Our aim is a mean nearest-neighbour distance of 2.441 Å for Ga3InSe2S2 (P3m1), within 0.003 Å, by choosing the pressure. We find the right setting through PBE+D3(BJ) calculations done with the unnamed plane-wave code. For this question, results are available only for 0, 1.5, 3 and 6 GPa.

We begin at 0 GPa, which gives 2.456 Å. We know that pressure usually brings the atoms closer together. With the current value too high, this points to 1.5 GPa as the next setting, and the run there gives 2.441 Å. This value is close enough to the target, so the search is finished.